Finding the pressure that gives K2InAuI6 (P4/mmm) the right mean nearest-neighbour distance

The aim here is to find the pressure at which the mean nearest-neighbour distance of K2InAuI6 (P4/mmm) reaches 3.166 Å, within 0.008 Å. Calculations with PBE in CP2K 2026.2 provide the answer. Runs are available at 0, 2, 4 and 6 GPa and at no other settings.

The search begins at 6 GPa, where the result is 3.005 Å. So far the result is too low. Physics offers a guide here: pressure usually brings the atoms closer together. Following that hint, the next run uses 2 GPa and yields 3.098 Å.

Fitting a straight line to the last two points puts the target near −0.9 GPa. At 0 GPa, the nearest setting available, the result is 3.168 Å. This is within the tolerance of the target value, so no further runs are needed.